### Picking a crystal by its minimum direct gap from among crystals of three elements

I had 9 crystals of three elements and wanted one with a minimum direct gap of 4.251 eV, give or take 0.100 eV. Using HSE06 in VASP 6.6.1, I calculated the minimum direct gap for one candidate after another. The structures themselves come from an earlier relaxation with PBEsol.

The table gives the mean atomic mass of each candidate, which I knew beforehand:

| candidate | mean atomic mass (u) |
|---|---|
| Cd5SeS4 (I-4m2) | 76.93 |
| Na6CdCl8 (Fm-3m) | 35.60 |
| ZrTiO4 (Pnc2) | 33.85 |
| SnPb4Te5 (I4/mmm) | 158.55 |
| ScBiO3 (R3c) | 60.39 |
| ZrMnO3 (R-3) | 38.83 |
| Sr2CaF6 (Immm) | 36.59 |
| CaTiO3 (P4mm) | 27.19 |
| BaZrO3 (cubic perovskite) | 55.31 |

Among crystals of three elements, earlier results suggest that a higher mean atomic mass mostly goes with a smaller minimum direct gap. That gave me a way to choose.

The search opens with Cd5SeS4, whose minimum direct gap turns out to be 1.999 eV.

The value is too low, so the next candidate has a lower mean atomic mass: ZrMnO3, at 38.83 u, giving 4.436 eV.

Since the value is too high, I chose BaZrO3, with a mean atomic mass of 55.31 u, which is higher. The result is 5.003 eV.

The rule of thumb failed for BaZrO3, whose result moved away from the target. So the mean atomic mass is only part of the picture, and I continued. Since the value is too high, I chose ScBiO3, with a mean atomic mass of 60.39 u, which is higher. The result is 4.261 eV.

So this is the crystal the search was meant to find.